Screening crystals that contain phosphorus for a prescribed effective electron mass

The aim is to find, among 13 crystals that contain phosphorus, a crystal whose effective electron mass is 0.31 mₑ within 0.02 mₑ. Each candidate is calculated in turn with PBEsol in CP2K 2026.2. The geometries used here come from an earlier relaxation with r2SCAN. The table below gives the minimum direct gap of each candidate. All values come from earlier calculations.

| candidate | minimum direct gap (eV) |
|---|---|
| Al2In3P5 (R3m) | 1.09 |
| Ba3GaPO7 (P6_3mc) | 3.25 |
| Al3In2P5 (R3m) | 1.46 |
| Ba3AlPO7 (P6_3mc) | 3.33 |
| InPO4 (I4_1/amd) | 2.97 |
| Al2In3As3P2 (R3m) | 0.55 |
| Al5B2P7 (R3m) | 1.22 |
| AlGaIn3P5 (R3m) | 0.71 |
| AlGa3As3P (Amm2) | 0.80 |
| AlGa2In3P6 (Pm) | 1.02 |
| SiP12O20 (I23) | 3.44 |
| Al5AsP3N (Imm2) | 1.17 |
| KPH2SeO3 (Cm) | 3.89 |

Earlier results for crystals that contain phosphorus show that those with a larger minimum direct gap mostly have a larger effective electron mass. This guides the choice among the candidates. Candidate 1 is Al5B2P7. Its effective electron mass is 0.34 mₑ. Since the value is too high, Al2In3P5 is taken next for its smaller minimum direct gap of 1.09 eV. The result is 0.10 mₑ. The result is below the target. A larger minimum direct gap is chosen next: Al5AsP3N, with 1.17 eV, which gives 0.27 mₑ. By the search rule and the results so far, the wanted crystal should have a minimum direct gap from 1.17 eV to 1.22 eV. Among the untried candidates, none has a minimum direct gap in this range. The search therefore ends here. The closest result is 0.34 mₑ, obtained for Al5B2P7.